# B6PN5 (R32): setting the density by varying the pressure

For B6PN5 (R32), the pressure is sought at which the density comes to 2.452 g/cm³ (within 0.010 g/cm³). Calculations with rev-vdW-DF2 in VASP 6.6.1 were used for this. Calculations can be carried out at 0, 1, 2 and 4 GPa only.

At 0 GPa, a value of 2.246 g/cm³ is obtained.

The value so far is too low. Since pressure raises the density, the next run uses 1 GPa, which gives 2.312 g/cm³.

A linear estimate from the last two runs puts the target at about 3.1 GPa. The closest setting available, 4 GPa, was used and gives 2.454 g/cm³.

The target of 2.452 g/cm³ is thus met within tolerance, and the search stops here.